For SiC (zinc blende), we want the biaxial strain in the (111) plane that gives a mean nearest-neighbour distance of 1.8741 Å within 0.0020 Å. Calculations with PBE in Quantum ESPRESSO settle this. Keep in mind that runs can be done only at -3, -1.5, 0, +1.5 and +3 %.

Starting at 0 %, we get 1.8957 Å.

The current result is too high. We know that stretching a crystal usually moves its atoms apart, so we move to -3 %, and the value there is 1.8536 Å.

A straight line through the last two runs reaches the target at about -1.5 %. The nearest available setting is -1.5 %, which gives 1.8742 Å.

That is within the tolerance, which ends the search after three runs.